# Which biaxial strain in the (11-20) plane gives MgZn3O4 (P3m1) the volume per atom we want?

For MgZn3O4 (P3m1), which biaxial strain in the (11-20) plane gives a volume per atom of 11.550 Å³, within 0.030 Å³? I find out by running PBEsol calculations in the unnamed code. Runs are available at -2.4, -1.2, 0, +1.2 and +2.4 % and at no other setting.

I begin with 0 %, which yields 11.806 Å³. The value so far is too high. Since stretching a crystal usually gives it more volume, I know which side to search on, and I try -1.2 % next. It gives 11.682 Å³. Drawing a straight line through the last two results, I expect the target near -2.5 %. I run the closest available setting, -2.4 %, and get 11.562 Å³. This is within the tolerance of the target, so I stop here after three runs.